## Picking one of the crystals that contain platinum by its degree of spin polarisation near the Fermi level

Which of these 12 crystals that contain platinum has a degree of spin polarisation near the Fermi level of 72.81 %, within 2.00 %? To answer that, the candidates were calculated one at a time with PBEsol in SIESTA. From earlier calculations, the mean nearest-neighbour distance of each candidate is already known:

\begin{tabular}{lr}
\hline
candidate & mean nearest-neighbour distance (Å) \\
\hline
MnGaPt2 (Heusler) & 2.6605 \\
Co3Pt2 (C2/m) & 2.5276 \\
Ni3Pt (Pmmm) & 2.4693 \\
Mn2FeCu4Pt (Pmm2) & 2.5568 \\
FeCo2Pt (P2/m) & 2.5584 \\
VPtTe4 (P2/m) & 2.7005 \\
AlCoNiPt (Pmmm) & 2.5758 \\
Co3NiPdPt (Pmm2) & 2.4682 \\
Co3Cu3Pt2 (P4mm) & 2.5186 \\
Co2PdPt (C2/m) & 2.6065 \\
Co2Pd5Pt (Pm) & 2.5953 \\
CoNiCuPt (Pmmm) & 2.5540 \\
\hline
\end{tabular}

A helpful pattern from earlier work on crystals that contain platinum is that those with a larger mean nearest-neighbour distance mostly have a lower degree of spin polarisation near the Fermi level. We can use that to decide which candidate to try.

The first candidate is Co3Pt2, and its degree of spin polarisation near the Fermi level comes out at 62.87 %. The value is too low. Going to a smaller mean nearest-neighbour distance leads to Ni3Pt at 2.4693 Å, which gives 71.03 %. That is close enough to 72.81 %, so the search stops with this crystal.